PBE calculations in SIESTA 5.4.2 are used to find at which biaxial strain in the (001) plane the band gap of Na2TaNbO6 (P4/mmm) equals 1.563 eV, within 0.007 eV. The accessible settings are limited to -3, -2, -1 and 0 %, and no intermediate values can be run.

Starting at 0 %, the result is 1.550 eV. With the first run at the end of the available range and its result too low, all remaining candidates lie on one side. -2 % is tried next and gives 1.614 eV. Since the results at -2 % and 0 % bracket the target, -1 % is tried next and gives 1.583 eV. The search ends without a match. Settings -1 % and 0 % are neighbours, and their results bracket the target of 1.563 eV, yet both fall outside the tolerance. Of the two, 0 % comes closest at 1.550 eV. Linear interpolation places the target at about -0.4 %.